The aim is to find which of 11 crystals of space group P3m1 that contain nitrogen has an effective electron mass of 0.65 mₑ, within 0.04 mₑ. The effective electron mass is calculated for one candidate at a time, with PBEsol in Quantum ESPRESSO 7.5.

The table below lists the minimum direct gap for each candidate. The values come from earlier calculations.

\begin{tabular}{lr}
\hline
candidate & minimum direct gap (eV) \\
\hline
Sc2GaN3 & 2.414 \\
YAl2InN4 & 1.297 \\
Sc2BN3 & 2.258 \\
In2BN3 & 0.328 \\
ScAlAsN & 1.613 \\
ScIn3N4 & 0.549 \\
YAlAsN & 2.148 \\
Sc2InN3 & 1.704 \\
Sc2AlN3 & 2.821 \\
Sc3Al2GaN6 & 2.590 \\
Y3Al2GaN6 & 1.750 \\
\hline
\end{tabular}

The choice of candidates rests on earlier results for crystals of space group P3m1 that contain nitrogen. In these, the effective electron mass is mostly larger where the minimum direct gap is larger.

The search starts with Sc2BN3, which gives 1.14 mₑ. The result is above the target. The next candidate, YAl2InN4, has a smaller minimum direct gap of 1.297 eV and gives 0.21 mₑ. A straight line through the last two points indicates a minimum direct gap of about 1.752 eV, and Y3Al2GaN6, whose minimum direct gap of 1.750 eV is the nearest among the rest, returns 0.25 mₑ. A result that is too low calls for a larger minimum direct gap. The candidate YAlAsN has 2.148 eV. It yields 0.83 mₑ. The search closes here without a result. The rule that guided it, applied to the values obtained, calls for a minimum direct gap from 1.750 eV to 2.148 eV. No untried candidate lies in that range. Of the crystals computed, YAlAsN came closest, with 0.83 mₑ.